Of 11 zirconium vacancies, one is sought whose defect formation energy comes to 5.879 eV, within 0.500 eV. Each candidate is calculated in turn with PBE in GPAW 26.7.0.

Each candidate's outward shift of the neighbours, as found in earlier calculations, appears in the table below.

```
candidate  crystal structure                                              defect  mean outward shift of neighbours (Å)
ZrOs               CsCl type                        Zr vacancy, cell of 31 atoms                                 0.045
ZrMo2            cubic Laves                        Zr vacancy, cell of 23 atoms                                -0.012
Zr3CN2                I4/mmm  Zr vacancy (next to 4 C and 2 N), cell of 29 atoms                                 0.079
Zr2Ag                 I4/mmm                        Zr vacancy, cell of 26 atoms                                -0.047
BaZrO3      cubic perovskite                        Zr vacancy, cell of 39 atoms                                 0.111
ZrN                rock salt                        Zr vacancy, cell of 31 atoms                                 0.065
ZrSiO4                I4_1/a                        Zr vacancy, cell of 23 atoms                                 0.146
ZrC                rock salt                        Zr vacancy, cell of 31 atoms                                 0.105
ZrHfGe2S2               P4mm                        Zr vacancy, cell of 23 atoms                                 0.004
Zr3GeO8                I-42m          Zr vacancy (8-fold site), cell of 23 atoms                                 0.180
Zr2SiGeO8               Cmm2          Zr vacancy (site 2 of 2), cell of 23 atoms                                 0.117
```

Among zirconium vacancies, a larger outward shift of the neighbours has mostly gone with a higher defect formation energy in earlier results, and the search uses this as a guide. The search starts with the Zr vacancy in ZrN, which gives 3.042 eV. The value is too low. With a larger outward shift of the neighbours of 0.105 Å, the Zr vacancy in ZrC is next and gives 8.983 eV. By a linear estimate, the target lies at an outward shift of the neighbours of about 0.084 Å. The next candidate is the Zr vacancy in Zr3CN2, nearest at 0.079 Å, with a result of 5.854 eV. This is the crystal that was looked for, and the search stops here.